Searching crystals that contain scandium for a given formation energy

The task is to find a crystal with a formation energy of −2.3536 eV/atom, within 0.1000 eV/atom, among 11 crystals that contain scandium. Each candidate is calculated separately with vdW-DF-C09 in SIESTA. For each candidate, the mean nearest-neighbour distance is already known from previous calculations. The table below shows these values.

| candidate | mean nearest-neighbour distance (Å) |
|---|---|
| Ba2Sc2CuO6 (I4/mmm) | 2.05 |
| ScZnGe (P-62m) | 2.62 |
| Y2Sc3N5 (R-3m) | 2.31 |
| ScGeSbS4 (R3m) | 2.58 |
| ScGeSbTe4 (R3m) | 2.92 |
| ScAlCu2O4 (P2/m) | 1.88 |
| NaScTi2O6 (P4/mmm) | 2.05 |
| Sc2BiSbS4 (C2) | 2.59 |
| Sc2Zn2S5 (P-3m1) | 2.49 |
| Y2ScAlO6 (R-3) | 1.99 |
| Sc3CuO (Pm-3m) | 2.32 |

Earlier results for crystals that contain scandium show that those with a larger mean nearest-neighbour distance mostly have a higher formation energy. This trend guides the choice of the next candidate.

The search starts with Sc2BiSbS4. The result is −1.4311 eV/atom.

Since the value is too high, the next candidate should have a smaller mean nearest-neighbour distance. For Sc3CuO (2.32 Å), the result is −1.4216 eV/atom.

With Sc3CuO, the search moves away from the target. The mean nearest-neighbour distance clearly does not account for everything. We proceed nonetheless. The next candidate, Ba2Sc2CuO6, has a smaller mean nearest-neighbour distance of 2.05 Å, since the last result was too high. It gives −2.7260 eV/atom.

The next candidate, Y2Sc3N5, has a larger mean nearest-neighbour distance of 2.31 Å, since the last result was too low. It gives −2.3290 eV/atom.

The result falls within the tolerance around the target. This crystal is therefore the one looked for, found after four runs.